Sr2HfTiO6 (P4/mmm): adjusting biaxial strain in the (001) plane to reach a prescribed strain normal to the plane

At what biaxial strain in the (001) plane does Sr2HfTiO6 (P4/mmm) attain a strain normal to the plane of 1.12 %, to within 0.10 %? Calculations with PET-OMAD-S in UPET are used to answer this. Calculations are available only at the following settings: -2, -1, +1 and +2 %.

The initial setting is -1 %. This gives 0.51 %.

The result up to this point is too low. Given that a crystal that is stretched in a plane usually gets thinner across it, the setting -2 % is examined next. It gives 1.06 %.

This is within the tolerance around the target, and no further runs are needed. The search required two runs in total.